Finding a target maximum zone-centre phonon frequency without LO shift among crystals of space group P3m1

Among 11 crystals of space group P3m1, one with a maximum zone-centre phonon frequency without LO shift of 607 cm⁻¹, within 10 cm⁻¹, was sought. Each candidate was calculated in turn with SevenNet-l3i5 in SevenNet. Values of the bulk modulus were available from earlier calculations for all candidates. They are collected in the table below.

<table>
<tr><th>candidate</th><th>bulk modulus (GPa)</th></tr>
<tr><td>HfTiC2</td><td>184</td></tr>
<tr><td>Nb3VCN3</td><td>327</td></tr>
<tr><td>TiAlCo8W2</td><td>211</td></tr>
<tr><td>ZnCd2CuO4</td><td>109</td></tr>
<tr><td>Fe3Co10Pd</td><td>149</td></tr>
<tr><td>Al3Ga3SbAs5</td><td>59</td></tr>
<tr><td>Cr2WMoN4</td><td>327</td></tr>
<tr><td>Al3NiCu</td><td>126</td></tr>
<tr><td>Hf2TiCN2</td><td>233</td></tr>
<tr><td>Y2Sc3InN6</td><td>178</td></tr>
<tr><td>Mg4MnS5</td><td>57</td></tr>
</table>

The choice of the next candidate was guided by earlier results for crystals of space group P3m1: in these, a higher bulk modulus was mostly found together with a higher maximum zone-centre phonon frequency without LO shift.

First, HfTiC2 was calculated, giving 668 cm⁻¹. This was too high, so a crystal with a lower bulk modulus came next: Fe3Co10Pd, with a bulk modulus of 149 GPa. It gave 416 cm⁻¹. A linear estimate from the last two results placed the target near a bulk modulus of 176 GPa. The closest remaining candidate was Y2Sc3InN6, at 178 GPa, which gave 612 cm⁻¹. This crystal satisfied the target within the tolerance, and no further candidates were checked.